Selecting one of the crystals that contain tantalum by density

Among 11 crystals that contain tantalum, one is sought whose density equals 6.2 g/cm³ to within 0.2 g/cm³. Calculations with PBEsol in the unnamed code are made for a single candidate at a time. The table below lists the known mean atomic mass of each candidate.

```
candidate   structure  mean atomic mass (u)
TiTa2NbC4       I-4m2                 68.84
ZrTaN2          P-6m2                 75.05
LaScTaNbO8         Cm                 48.81
HfTaCN            R3m                 96.36
Ta3Co2Cu       P4/mmm                120.71
Ta6V7            R-3m                110.95
TaNbPd2          Pccm                121.67
Ta2ZnMo       Heusler                130.81
TaWMoAs3        P-6m2                114.25
TaNbW2        Heusler                160.38
SrTa2PbO6      P4/mmm                 75.27
```

In earlier work on crystals that contain tantalum, those with a higher mean atomic mass were mostly found to have a higher density. Candidates are picked with this in mind.

The first candidate is TaWMoAs3, whose density comes out at 11.7 g/cm³.

This is too high, so a crystal with a lower mean atomic mass comes next: LaScTaNbO8, whose mean atomic mass is 48.81 u. It gives 6.1 g/cm³.

This meets the target of 6.2 g/cm³ to within tolerance, and the search among the crystals ends.